This record asks which of 12 crystals that contain phosphorus has an effective hole mass of 0.153 mₑ, to within 0.007 mₑ. The effective hole mass is calculated for one candidate at a time with r2SCAN in VASP. Structures were taken as relaxed with LDA prior to the calculations reported here. Earlier calculations give the following values of band gap for the candidates:

| candidate | structure | band gap (eV) |
|---|---|---|
| AlGa4As3P2 | R3m | 1.479 |
| GaIn2P3 | Cm | 1.326 |
| Zn2SiGeP4 | I-4 | 1.313 |
| AlGaIn2As2P2 | Pmm2 | 1.394 |
| In2AsP | P3m1 | 0.672 |
| In4As3P | Pc | 0.539 |
| Ga5AsP4 | R3m | 1.580 |
| Ga2AsP | P3m1 | 1.130 |
| AlPO4 | C222_1 | 6.379 |
| AlGa5AsP5 | Cm | 0.849 |
| GaIn2P3 | Cc | 1.599 |
| In3As2P | Imm2 | 0.629 |

The choice was guided by earlier results for crystals that contain phosphorus: where the band gap is larger, the effective hole mass is mostly larger as well.

1. In4As3P is calculated first and gives 0.100 mₑ.
2. As the result falls short of the target, the next candidate has a larger band gap. In2AsP (0.672 eV) yields 0.156 mₑ.

The result lies within the tolerance, which makes this the crystal being looked for.